Our goal: tune the strain along [001] under uniaxial stress until the transverse strain of PbS (rock salt) comes to 0.14 %, to within 0.01 %. Each run is a PBEsol calculation done in ABINIT. The list of possible settings is short: -1.5, -0.75, +0.75 and +1.5 %. Nothing outside that list can be run.

Starting at +1.5 %, we get -0.14 %. Here the physics tells us where to go: a crystal that is stretched in one direction usually shrinks across it. Our value is too low, so we step to +0.75 % and get -0.07 %. A straight line through the last two runs reaches the target at about -1.50 %. The nearest setting we can use is -1.5 %, and it gives 0.14 %. This result is close enough to the target of 0.14 %, which ends the search.

The table below lists every run from this section, in the order we ran them.

| strain (%) | transverse strain (%) |
|---|---|
| 1.5 | -0.14 |
| 0.75 | -0.07 |
| -1.5 | 0.14 |